## Looking through crystals of space group R3 for a suitable minimum direct gap

The task is to find which of 12 crystals of space group R3 comes to a minimum direct gap of 3.6 eV, allowing 0.1 eV. The candidates are calculated with RPBE in GPAW, one at a time. The crystal structures used here had been relaxed beforehand with a different method, PBE. The mean atomic mass of each candidate is already known and is listed in the table below.

```
candidate   mean atomic mass (u)
ScAlGaInO6                 35.25
ScAlInBiO6                 49.17
YGa3O6                     39.41
MgSeO                      39.76
Li2TaNbSe6                 76.16
YScAlInO6                  37.17
GaIn3O6                    51.02
Mg2SiSnO6                  29.14
Li2TaPO6                   32.18
Sc3GaO6                    30.06
ScGaIn2O6                  44.03
KLiTaNbO6                  41.59
```

For crystals of space group R3, previous calculations suggest that a higher mean atomic mass usually goes together with a smaller value of the minimum direct gap. The search made use of this trend.

Sc3GaO6 is calculated first, with a result of 4.4 eV.

The value is too high. The next choice is therefore YGa3O6, which has a higher mean atomic mass of 39.41 u, and its result is 2.9 eV.

The last two results give a straight line. The target lies at a mean atomic mass of about 35.05 u. Of the candidates left, ScAlGaInO6 is closest (35.25 u). It gives 3.1 eV.

The value is too low. The next choice is therefore Li2TaPO6, which has a lower mean atomic mass of 32.18 u, and its result is 3.6 eV.

Since this lies within the tolerance, this crystal is the one being searched for.